**The mean nearest-neighbour distance of SiC (zinc blende) and the biaxial strain in the (001) plane needed to hit the target**

My goal was a mean nearest-neighbour distance of 1.9251 Å for SiC (zinc blende), within 0.0010 Å, by adjusting the biaxial strain in the (001) plane. I did the calculations in GPAW 26.7.0 at the PBE level. The settings available to me are 0, +1, +2 and +3 %, and nothing in between.

Starting at 0 %, I got a value of 1.8994 Å. The last result was too low, and since stretching a crystal usually moves its atoms apart, +1 % was the sensible next setting. That run gave 1.9078 Å. The last two runs, joined by a straight line, point to about +3.1 %. I went with +3 %, the closest I could do, which gave 1.9247 Å. Close enough to the target, so I stopped here.